Using PBE in VASP 6.6.1, we search for the biaxial strain in the (0001) plane at which the density of TaNb3C2N2 (R-3m) equals 9.465 g/cm³, give or take 0.020 g/cm³. Calculations are available only at -1.6, -0.8, 0, +0.8 and +1.6 %, so the answer has to be one of these settings.

The search opens with a run at +0.8 %, which gives 9.550 g/cm³.
The value so far is too high. Since stretching a crystal usually lowers its density, the next setting to try is +1.6 %, which gives 9.464 g/cm³.
The run at +1.6 % gives 9.464 g/cm³ and so meets the target. In total we needed two runs.